The task is to find, among 9 crystals of four elements, a crystal with a minimum direct gap of 3.5 eV to within 0.1 eV. Each candidate is calculated in turn with r2SCAN+D3(BJ) in the unnamed plane-wave code. The calculations start from structures that had already been relaxed with PBEsol. For each candidate, the mean atomic mass is already available, as shown in the following table.

| candidate | structure | mean atomic mass (u) |
|---|---|---|
| Al4Ga4As5P3 | Pm | 53.4 |
| ScInCu2O4 | C2/m | 43.9 |
| Na8Ti3SnO12 | C2 | 26.6 |
| MgZnSn2O6 | R3 | 42.3 |
| MgZnCdO3 | Cm | 41.7 |
| Sr2ZrTiO6 | I4/m | 41.0 |
| Mg7HgTe2Se6 | Amm2 | 68.7 |
| Mg2SiSnN4 | I-4 | 31.4 |
| AlIn2Sb2As | Imm2 | 95.8 |

The choice of candidates was guided by earlier results for crystals of four elements, in which a higher mean atomic mass mostly came with a smaller minimum direct gap.

1. We begin with MgZnCdO3, which gives 1.3 eV.
2. This is too low, so a crystal with a lower mean atomic mass comes next: Mg2SiSnN4, whose mean atomic mass is 31.4 u. It gives 2.9 eV.
3. From the last two results, a linear estimate suggests a mean atomic mass of about 27.5 u. Among the remaining crystals, Na8Ti3SnO12 (26.6 u) lies nearest and gives 3.5 eV.

The search thus ends with this crystal as the one that was sought.